The goal is a volume per atom of 11.6 Å³, to within 0.2 Å³, among 13 crystals that contain oxygen. Candidates are calculated one after another with r2SCAN in the unnamed code.

For all candidates, the mean atomic mass is known in advance:

| candidate | structure | mean atomic mass (u) |
|---|---|---|
| LiTi2BiO6 | P4/mmm | 41 |
| MgSnO3 | R-3 | 38 |
| BaSb2O6 | P-31m | 53 |
| Al3GaO6 | R3 | 25 |
| LiPb2BiO6 | P4/mmm | 73 |
| Ga2O3 | Pbcn | 37 |
| GdGaO3 | R3c | 55 |
| Sr2HfRuO6 | P4/mmm | 55 |
| NiAsO4 | I4_1md | 33 |
| LiTaO3 | Amm2 | 47 |
| Sr2HfTiO6 | Fm-3m | 50 |
| Nb2SiO | Imm2 | 57 |
| NaLuTi2O6 | Amm2 | 39 |

In earlier results for crystals that contain oxygen, mean atomic masses and volumes per atom mostly rise together: a higher mean atomic mass, a larger volume per atom. The selection follows this trend.

We start with Al3GaO6 and obtain 8.8 Å³. Below the target. Next is LiTi2BiO6, whose mean atomic mass is higher at 41 u, with a result of 11.5 Å³. This is the crystal that was looked for. Total: two runs.